The aim is to find, among 11 crystals that contain arsenic, a crystal whose mean nearest-neighbour distance is 2.3634 Å within 0.0200 Å. We calculate one candidate after another, using r2SCAN+SOC in the unnamed plane-wave code.

The mean atomic mass of each candidate is already known and is listed below.

```
candidate     structure  mean atomic mass (u)
Ga7Sb3As4            R3                    82
ZnSiAs2           I-42d                    61
AlGa3As3P          Pmm2                    61
In4SbAsP2           R3m                    90
Si3As4           P6_3/m                    55
LuScAs2O8         I-4m2                    41
Cd2SiGeAs4          I-4                    78
Cu3As        Cu3Au type                    66
Ga3BAs3N             Cm                    57
Si5SnAs8             Pm                    61
ZrZn4Bi2As2      P4/mmm                   102
```

For crystals that contain arsenic, earlier results suggest that the mean nearest-neighbour distance is mostly larger where the mean atomic mass is higher. We let this guide the search. We start with In4SbAsP2, which gives 2.6062 Å. The value is too high. Cd2SiGeAs4 has a lower mean atomic mass, namely 78 u, so it comes next, giving 2.4461 Å. The straight line through the last two results meets the target at a mean atomic mass of about 72 u, so Cu3As, with 66 u, comes next. It gives 2.6208 Å. With Cu3As, the result went away from the target, contrary to the rule of thumb. Clearly the mean atomic mass is not the whole story, but we continue. To bring the result down, we choose Si3As4, whose mean atomic mass is lower at 55 u. The calculation gives 2.3671 Å. The value agrees with the target within the tolerance, and the search is complete after four runs.